## Which of the crystals that contain lead has the wanted density of states near the Fermi level

Goal: among 10 crystals that contain lead, one with a density of states near the Fermi level of 0.188 states/eV per atom, within 0.010 states/eV per atom. The density of states near the Fermi level is calculated per candidate with PBE in SIESTA. For each candidate the mean nearest-neighbour distance is already known from previous calculations, as shown below.

```
candidate   structure  mean nearest-neighbour distance (Å)
GaPb        CsCl type                                 3.26
CaZrGa2Pb2       Amm2                                 2.95
La2AgAu4Pb       R-3m                                 3.05
Li4Zn2SnPb       R-3m                                 2.79
TaRuPb2O6      P4/mmm                                 2.14
CuPb2S3           P-6                                 2.44
ZrTaPb2O6      P4/mmm                                 2.21
BaCu2PbO4        Amm2                                 2.10
Mg5Pb             R32                                 3.22
GaHg2PtPb2       R-3m                                 2.93
```

Among crystals that contain lead, a larger mean nearest-neighbour distance has mostly gone with a higher density of states near the Fermi level in earlier results. The search uses this to choose candidates.

The first candidate is La2AgAu4Pb. Its density of states near the Fermi level comes out as 0.389 states/eV per atom. This is too high, so the next candidate has a smaller mean nearest-neighbour distance: CuPb2S3, with 2.44 Å. It gives 0.753 states/eV per atom. With CuPb2S3 the result got worse, contrary to the rule of thumb. This shows that the mean nearest-neighbour distance is only a rough guide. We continue. We need a lower value and therefore a smaller mean nearest-neighbour distance. The next candidate, TaRuPb2O6 (2.14 Å), yields 0.277 states/eV per atom. The value is too high. BaCu2PbO4, with a smaller mean nearest-neighbour distance of 2.10 Å, comes next and gives 0.191 states/eV per atom. The result matches the target of 0.188 states/eV per atom, so this is the crystal sought. The search ends after four runs.